We look for the biaxial strain in the (010) plane that brings the volume per atom of ZnHg2Te3 (Imm2) to 31.571 Å³, within 0.040 Å³, calculating each setting with Stillinger-Weber in LAMMPS 22 Jul 2025. The settings available for the runs are -0.75, 0, +0.75 and +1.5 %, and no others.

First setting: +1.5 %. Result: 32.282 Å³. The current value is too high. From physics, stretching a crystal usually gives it more volume. That points us to +0.75 %, and the run gives 32.050 Å³. A straight line through the last two runs reaches the target at about -0.80 %. The nearest available setting is -0.75 %, which gives 31.569 Å³. This meets the target of 31.571 Å³ within the tolerance. The search is complete.